Calculations with r2SCAN+D3(BJ) in the unnamed plane-wave code determine at which biaxial strain in the (001) plane the mean nearest-neighbour distance of W2Mo2Te5Se3 (Pm) reaches 2.6364 Å, to within 0.0009 Å. Only the settings -1.5, -0.75, 0, +0.75 and +1.5 % can be computed.

A first calculation at 0 % returns 2.6463 Å. It is known that stretching a crystal usually moves its atoms apart. The value so far is too high, so the search continues with -1.5 %, which yields 2.6366 Å. This is within the tolerance, so the search ends.